Search over share of Zr replaced by Al for a chosen density of states near the Fermi level of ZrRu (CsCl type)

For ZrRu (CsCl type), the share of Zr replaced by Al giving a density of states near the Fermi level of 0.768 states/eV per atom, to within 0.020 states/eV per atom, was sought through a series of calculations with PBE in SIESTA. Only the settings 0, 33.3, 66.7 and 100 % were open to calculation.

Starting at 33.3 %, the calculation returned 0.404 states/eV per atom. The result fell short of the target, but one run alone did not indicate the direction. A second run at 0 % gave 0.370 states/eV per atom. Since the value had moved away from the target, 100 %, on the other side, was tried next and gave 0.757 states/eV per atom. This lay within the tolerance, and no further settings were tried.

The table below gives every run described above, in the order of execution.

| share replaced (%) | DOS within 0.4 eV of the Fermi level (states/eV per atom) |
|---|---|
| 33.3 | 0.404 |
| 0 | 0.370 |
| 100 | 0.757 |